The aim was to find the biaxial strain in the (001) plane that brings the minimum optical phonon frequency of GeO2 (rutile) to 148.30 cm⁻¹, within a tolerance of 0.30 cm⁻¹, on the basis of PBE calculations carried out in VASP. Runs can be carried out only at -3, -1.5, 0, +1.5 and +3 %, with no intermediate settings.

The first run, at 0 %, gives 151.07 cm⁻¹. With the value above the target and only one point available, we added a run at -3 %, which yields 147.30 cm⁻¹. According to a linear estimate from the last two runs, the target is reached at about -2.2 %. At -1.5 %, the closest available setting, we find 148.11 cm⁻¹. Since this is within the tolerance, the search is complete after three runs.